**Search for a specified volume per atom in crystals of space group I4_1/amd**

Using PET-OMat-S+D3(BJ) in UPET 0.3.1, we calculate the volume per atom of 10 crystals of space group I4_1/amd one by one until a value of 13.64 Å³, within 0.10 Å³, is found.

The mean atomic mass, known beforehand for all candidates, is given in the table below.

```json
[
  {"candidate": "SnO2", "mean atomic mass (u)": 50},
  {"candidate": "Li3InN2", "mean atomic mass (u)": 27},
  {"candidate": "GeO2", "mean atomic mass (u)": 35},
  {"candidate": "CaZnF4", "mean atomic mass (u)": 30},
  {"candidate": "YInN2", "mean atomic mass (u)": 58},
  {"candidate": "SnSiO4", "mean atomic mass (u)": 35},
  {"candidate": "SiO2", "mean atomic mass (u)": 20},
  {"candidate": "TbVO4", "mean atomic mass (u)": 46},
  {"candidate": "YGaN2", "mean atomic mass (u)": 47},
  {"candidate": "LuVS4", "mean atomic mass (u)": 59}
]
```

Earlier results for crystals of space group I4_1/amd show that those with a higher mean atomic mass mostly have a larger volume per atom. This guides the choice of candidates.

1. The calculation begins with GeO2 and yields 10.65 Å³.
2. Being below the target, the result calls for a higher mean atomic mass. The next candidate, TbVO4 at 46 u, gives 13.66 Å³.

This crystal meets the target, and no further candidates are examined.